Let's find the strain along [11-20] under uniaxial stress at which the density of ZnTe (wurtzite) hits 5.646 g/cm³, within 0.005 g/cm³. We use VASP 6.6.1 with AM05 for each run. The settings we can run are -2, -1, 0, +1 and +2 %, and those are the only ones available to us.

A first run at 0 % gives 5.669 g/cm³. Here the physics tells us where to go: stretching a crystal usually lowers its density. Our value is too high, so we step to +1 % and get 5.643 g/cm³. That is within the tolerance, and the search stops after two runs.